The runs below search for the biaxial strain in the (001) plane that gives Sc3AlN4 (I4/mmm) a bulk modulus of 225.93 GPa, allowing 1.00 GPa either way. They were done with PBEsol in Quantum ESPRESSO. The settings covered by the runs are -1, -0.5, 0, +0.5 and +1 %. No other settings can be checked with this data.

The first setting tried is 0 %, and the result is 219.26 GPa. Since the value is too low and the direction is not yet known, a second run is made at +0.5 %. The result is 212.74 GPa.

Following a straight line through the two most recent runs, the target would be met at roughly -0.51 %. At -0.5 %, the nearest setting, the result is 225.77 GPa. This is within the tolerance, and the search ends after three runs.